# Locating a target volume per atom for GaP (zinc blende) by varying the strain along [001] under uniaxial stress

We seek the strain along [001] under uniaxial stress at which GaP (zinc blende) attains a volume per atom of 20.20 Å³, within 0.01 Å³, using PBEsol calculations in VASP 6.6.1. Calculations are, however, available only at -1.6, -0.8, 0, +0.8 and +1.6 %, so the answer must be drawn from these settings alone.

A first calculation at 0 % produces 20.07 Å³. Because stretching a crystal usually gives it more volume, a value that is too low indicates which side of the range to explore. The next run, at +0.8 %, yields 20.13 Å³. Taking the last two results to lie on a straight line gives an estimate of about +1.73 %, and the run is made at the nearest available setting, +1.6 %. It gives 20.20 Å³. This agrees with the target of 20.20 Å³ to within the tolerance, and the search ends after three runs.

The calculations just described are summarised, run by run and in the order performed, in the following table.

| strain (%) | volume per atom (Å³) |
|---|---|
| 0 | 20.07 |
| 0.8 | 20.13 |
| 1.6 | 20.20 |